Search over share of Sn replaced by Ge for the energy of mixing of SnF2 (P4_12_12)

Sought: the share of Sn replaced by Ge that gives SnF2 (P4_12_12) an energy of mixing of -0.55 meV/atom ± 0.20 meV/atom. Method: PBE. Program: CP2K 2026.2. Calculations are available only at 0, 25, 50 and 75 %.

The first run, at 0 %, gives 0.00 meV/atom.

The value from the first run, taken at the outermost setting, was too high. This left one side of the range open, and 25 % was tried next, with the result -0.59 meV/atom.

This is within the tolerance of the target, and the search ends.